The question for this part of the work was which of 10 crystals of space group Cm that contain oxygen reaches a mean nearest-neighbour distance of 2.06 Å, within 0.01 Å. We answered it with PBEsol calculations in VASP, one candidate after another.

The table below gives the mean atomic mass of each candidate, which was known before the search began.

\begin{tabular}{lr}
\hline
candidate & mean atomic mass (u) \\
\hline
BaSrBi2O6 & 73.89 \\
MgCd2O3 & 49.52 \\
InPN2O & 37.96 \\
LaYSc2O6 & 41.37 \\
La4LuYO9 & 64.23 \\
LuGa3O6 & 48.01 \\
Mg2AlGa3O8 & 29.48 \\
K3TaNb2O9 & 41.87 \\
Zr3Hf3SN6O2 & 63.82 \\
Mg2HfGeO6 & 39.57 \\
\hline
\end{tabular}

The selection was guided by the trend seen earlier for crystals of space group Cm that contain oxygen, in which a higher mean atomic mass mostly comes with a larger mean nearest-neighbour distance. A first calculation, for Mg2HfGeO6, yielded a mean nearest-neighbour distance of 1.93 Å. Since the value lay below the target, the next candidate was MgCd2O3, which has a higher mean atomic mass of 49.52 u, and its calculation returned 2.06 Å. The search therefore stopped with this crystal as the one being looked for.